## Finding the pressure that gives Ca2LiLaTi4O12 (I4/mmm) the density we want

We now use VASP and LDA to find out at what pressure the density of Ca2LiLaTi4O12 (I4/mmm) comes to 4.871 g/cm³, allowing a tolerance of 0.020 g/cm³. You cannot pick any setting you like, though. A run can be carried out at 0, 4, 8 and 16 GPa only.

The first run, at 0 GPa, gives 4.549 g/cm³. At the moment the value is too low. It helps to recall that pressure raises the density. Following this, we choose 8 GPa, and the result is 4.717 g/cm³. Fitting a straight line to the last two runs puts the target at about 15.3 GPa. Running at the nearest available setting, 16 GPa, we obtain 4.867 g/cm³. This is within the tolerance, so the search ends here.

Here, in order, is the full list of runs that we have just worked through.

| pressure (GPa) | density (g/cm³) |
|---|---|
| 0 | 4.549 |
| 8 | 4.717 |
| 16 | 4.867 |